Which of 12 crystals that contain sulfur has a minimum direct gap of 0.251 eV, within 0.040 eV? To answer this, candidates are calculated one after another using LDA (VWN) in FLEUR. Note on method: the structures were relaxed with rev-vdW-DF2 ahead of, and independently of, the calculations reported here.

The table below lists the known mean atomic mass of each candidate.

| candidate | mean atomic mass (u) |
|---|---|
| Ge7SnSe6S2 (Pm) | 72.82 |
| MoS2 (R3m) | 53.36 |
| Pb4TeSe2S (Pm) | 143.30 |
| Pb2SeS (Amm2) | 131.36 |
| Sn2SeS (Pmn2_1) | 87.11 |
| SnSeS (P3m1) | 76.58 |
| TiSnS4 (P-3m1) | 49.14 |
| Sr2Pb2SO3 (Fmm2) | 83.71 |
| Pb2SeS (Pmn2_1) | 131.36 |
| GeS (wurtzite) | 52.34 |
| Ge2SeS (Pmn2_1) | 64.07 |
| W3MoSe6S2 (P3m1) | 98.78 |

Earlier results for crystals that contain sulfur show that those with a higher mean atomic mass mostly have a smaller minimum direct gap, and this guides the choice of candidates.

The search starts with W3MoSe6S2, which gives 0.634 eV. This is too high, so a crystal with a higher mean atomic mass comes next: Pb2SeS (Amm2), whose mean atomic mass is 131.36 u. It gives 0.793 eV. With Pb2SeS (Amm2) the value drifted away from the target instead of approaching it. This indicates that the mean atomic mass is not the whole story, and the search continues. Since the result is above the target, Pb4TeSe2S is chosen next for its higher mean atomic mass of 143.30 u. Its result is 0.244 eV. This is the crystal that was sought, and the search ends here.